Target minimum direct gap among crystals that contain gallium

One candidate at a time, PBE0@PBE calculations in GPAW 26.7.0 give the minimum direct gap of 12 crystals that contain gallium, until one reaches 2.444 eV within 0.100 eV. Before the calculations, each structure was relaxed with PBE. The table lists the known mean atomic mass of every candidate.

| candidate | structure | mean atomic mass (u) |
|---|---|---|
| Al5GaSb2As4 | P1 | 62.3 |
| AlGa4InP6 | P3m1 | 50.5 |
| AlGaInN3 | Cm | 42.3 |
| Al2GaAs2P | I-4m2 | 50.8 |
| GaAlN2 | Pmn2_1 | 31.2 |
| Ga5InP6 | Cm | 54.1 |
| LuGaO3 | P6_3/mmc | 58.5 |
| Al3GaAs3P | Cm | 50.8 |
| GaPb2SbO6 | P4/mmm | 70.2 |
| GaInP2 | Cm | 61.6 |
| Al5GaP6 | P31m | 32.5 |
| Al3GaO6 | R3 | 24.7 |

For crystals that contain gallium, earlier results show that a higher mean atomic mass mostly goes with a smaller minimum direct gap, and the choice of candidates follows this.

Al3GaAs3P comes first and gives 2.824 eV. The result is too high. Next is Ga5InP6, whose mean atomic mass is higher (54.1 u), giving 2.600 eV. Linear estimation from the last two results suggests a mean atomic mass near 56.4 u. Among the remaining crystals, LuGaO3 with 58.5 u is closest and gives 5.028 eV. Against the rule of thumb, LuGaO3 moved the result away from the target. The mean atomic mass is not all that counts, and the search goes on. Since the value exceeds the target, GaPb2SbO6 follows, with a higher mean atomic mass (70.2 u) and a result of 2.425 eV. GaPb2SbO6 gives 2.425 eV and so meets the target, after four runs.